This section determines the pressure at which HfTiV2O8 (P2) has a lattice parameter b of 5.394 Å, within 0.002 Å, using PBEsol in SIESTA 5.4.2. At present, runs can be set up at 0, 1.5, 3 and 4.5 GPa only.

Starting at 0 GPa, the calculation yields 5.397 Å. So far the value is too high. Since pressure usually shortens the lattice parameters, the next setting lies on the side that corrects this, and 3 GPa gives 5.381 Å. At 1.5 GPa, between 0 GPa and 3 GPa, where the target is bracketed, the value is 5.389 Å. Here no available setting meets the tolerance. The target of 5.394 Å falls between the results for the adjacent settings 0 GPa and 1.5 GPa. The closest result is 5.397 Å, from 0 GPa. On a straight line between the two, the target would lie at about 0.6 GPa.

The table below gives every run in the order of execution.

| pressure (GPa) | b (Å) |
|---|---|
| 0 | 5.397 |
| 3 | 5.381 |
| 1.5 | 5.389 |